Which of 10 crystals that contain cadmium reaches a band gap of 0.36 eV? A deviation of up to 0.05 eV is accepted. The candidates are calculated one after the other, using LDA in GPAW 26.7.0. Each crystal structure was first relaxed with r2SCAN. The present values were calculated afterwards.

For each candidate, the mean atomic mass is already known. It is given below.

```
candidate	mean atomic mass (u)
CsCdHCO3 (P-6m2)	43.76
Zn3CdSeS3 (R3m)	60.46
CdCoO2 (P4/mmm)	50.84
Cd2Ge2AsP3 (C2)	67.24
Nb2Cd3P4 (P-43m)	71.88
ZnCd3Se4 (Pc)	89.81
Cd3HgTe2S2 (P3m1)	107.14
Be3CdSeS3 (Amm2)	39.32
CaCdAu2 (Heusler)	136.61
MgCdTe2 (P-3m1)	97.98
```

Among crystals that contain cadmium, a higher mean atomic mass mostly goes with a smaller band gap. Earlier results show this. The search uses it as a guide. Be3CdSeS3 is calculated first. It gives 1.90 eV. Since the value is too high, Cd3HgTe2S2 follows. Its mean atomic mass of 107.14 u is higher. The calculation gives 0.00 eV. By a straight line through the last two points, the target needs a mean atomic mass of about 94.29 u. Of the remaining crystals, MgCdTe2 is closest with 97.98 u. It yields 0.00 eV. The result falls short. The search moves to a lower mean atomic mass. The candidate is ZnCd3Se4, at 89.81 u. The result is 0.41 eV. The tolerance is met. This crystal is the result of the search.